Among 9 crystals that contain gallium, which has a volume per atom of 23.93 Å³, within 0.50 Å³? We calculate the volume per atom for one candidate after another with LDA in VASP.

The candidates and their known mean atomic masses:

\begin{tabular}{lrr}
\hline
candidate & structure & mean atomic mass (u) \\
\hline
Ga2O3 & R-3c & 37 \\
GaP3 & Fm-3m & 41 \\
GaAs & WC type & 72 \\
GaAlN2 & P3m1 & 31 \\
GaAs3 & Fm-3m & 74 \\
Ga2S3 & P6\_1 & 47 \\
GaP & wurtzite & 50 \\
GaSb & Immm & 96 \\
GaSb3 & Fm-3m & 109 \\
\hline
\end{tabular}

For crystals that contain gallium, earlier results indicate that the volume per atom is mostly larger where the mean atomic mass is higher. The choice of candidates follows this trend.

A first calculation, for GaAs, yields a volume per atom of 18.86 Å³. The result is below target, so a higher mean atomic mass is called for. GaSb has 96 u and comes out at 22.19 Å³. From the last two results, a linear estimate gives a mean atomic mass of roughly 109 u. Among the candidates left, GaSb3 is nearest with 109 u. The result is 23.79 Å³. The condition is satisfied, and the search is complete after three runs.